We want to find the pressure at which the change in volume per atom of InAs (zinc blende) comes to -1.7 %, to within 0.2 %, and use HSE06 calculations in VASP for this purpose. It is worth keeping in mind that the runs are limited to a fixed set of settings, namely 1, 2, 3 and 4 GPa.

At 3 GPa, the starting point, the result is -4.4 %.
This value lies below the target. One run alone does not tell us in which direction to go, so we try 4 GPa next and obtain -5.7 %.
A straight line through the last two runs reaches the target at about 0.9 GPa. The nearest setting available is 1 GPa, which gives -1.6 %.
This is within the tolerance of the target, so the search ends here.